**Adjusting pressure to reach a given mean nearest-neighbour distance in Ag4TeSe (Pc)**

Task: find the pressure at which the mean nearest-neighbour distance of Ag4TeSe (Pc) reaches 2.759 Å, within 0.001 Å. Calculations with PET-OMat-S in UPET 0.3.1 answer this. Calculations can be set up at 0, 0.5, 1 and 1.5 GPa and at no other settings.

At 0 GPa, the result is 2.770 Å. The current value is too high, and pressure usually brings the atoms closer together. The search therefore moves to 0.5 GPa. The result there is 2.765 Å. From a straight line through the last two points, the target lies near 1.10 GPa. At 1 GPa, the nearest setting, the result is 2.759 Å. That meets the target within the tolerance. The search stops here after three runs.